Target density for Ni2Pd2Si3Ge (Pm): search over biaxial strain in the (010) plane

The aim is to find the biaxial strain in the (010) plane at which the density of Ni2Pd2Si3Ge (Pm) reaches 7.288 g/cm³, within 0.004 g/cm³. This is determined by calculations with PBEsol in CP2K. Runs can be performed at -0.75, 0, +0.75 and +1.5 %, and at no other setting.

Starting at 0 %, the calculation returns 7.330 g/cm³. It is known that stretching a crystal usually lowers its density. As the value was too high, the search moved to +0.75 %, and the result was 7.300 g/cm³.

Not far enough yet, though in the right direction. At +1.5 %, further along, the result is 7.286 g/cm³. This meets the target within the tolerance. In total, three runs were needed.

For reference, the runs are tabulated below in the order in which they were made.

| strain (%) | density (g/cm³) |
|---|---|
| 0 | 7.330 |
| 0.75 | 7.300 |
| 1.5 | 7.286 |